Wanted is the strain along [0001] under uniaxial stress at which the volume per atom of Al2GaP3 (P3m1) comes to 20.45 Å³, give or take 0.02 Å³. The answer comes from calculations with PBEsol in Quantum ESPRESSO. Runs are possible only at 0, +1, +2 and +3 %.

At 0 %, the first calculation gives 20.33 Å³. So far the value is too low. It is known that stretching a crystal usually gives it more volume. This points to +1 % as the next setting. The result is 20.45 Å³. This lies within the tolerance. The search ends after two runs.